**Finding the strain along a shortest lattice vector under uniaxial stress at which Mo2Se3S (single layer) reaches a target mean nearest-neighbour distance**

The task is to find the strain along a shortest lattice vector under uniaxial stress at which Mo2Se3S (single layer) has a mean nearest-neighbour distance of 2.4578 Å, to within 0.0010 Å. Calculations with Stillinger-Weber, performed in LAMMPS, provide the answer. Only the settings -3, -1.5, 0, +1.5 and +3 % can be used in the calculations.

Starting at 0 %, the value comes out as 2.4633 Å. Because the current value is too high and stretching a crystal usually moves its atoms apart, the setting is moved accordingly. The run at -3 % gives 2.4508 Å. A straight line through the last two runs reaches the target at about -1.3 %. The nearest available setting is -1.5 %, which gives 2.4577 Å. The result falls within the tolerance, and the search stops after three runs.

The table below lists all runs described above, in the order in which they were carried out.

```
strain (%)	mean nearest-neighbour distance (Å)
0	2.4633
-3	2.4508
-1.5	2.4577
```